This search examines 10 crystals that contain indium for a band gap of 1.28 eV, with a tolerance of 0.10 eV. Each candidate is calculated individually with HSE06+D4, using the unnamed plane-wave code. The crystal structures used in these calculations had previously been relaxed with PBE.

The mean atomic mass of each candidate is already known and is listed below.

```
candidate  structure  mean atomic mass (u)
MgAlInO4         R3m                 32.87
AlInCu2O4      P-3m1                 41.61
InSb           I-4m2                118.29
InCu7O4         C2/m                 51.97
AlGaIn2O6         Cm                 42.23
GaIn2N3           Cm                 56.90
InN         wurtzite                 64.41
Cs2InCuI6      Fm-3m                120.56
InSb            Immm                118.29
InSb       NiAs type                118.29
```

The choice of candidates is guided by earlier results for crystals that contain indium, in which a higher mean atomic mass mostly accompanies a smaller band gap.

InSb (Immm) is calculated first. Its band gap is 0.00 eV. This is too low, so a crystal with a lower mean atomic mass is taken next. The choice is InN, with a mean atomic mass of 64.41 u, and it gives 0.56 eV. The value is below the target. A lower mean atomic mass is therefore sought, and AlGaIn2O6 (42.23 u) is calculated next, giving 3.02 eV. A linear estimate from the last two results places the target near a mean atomic mass of 57.92 u. The nearest remaining candidate is GaIn2N3, with 56.90 u, which yields 1.06 eV. Drawing a straight line through the two most recent results, one expects the target at a mean atomic mass of roughly 55.25 u. Among those left, InCu7O4 (51.97 u) is nearest, and its result is 1.33 eV. This crystal therefore meets the target of 1.28 eV, and the search concludes after five runs.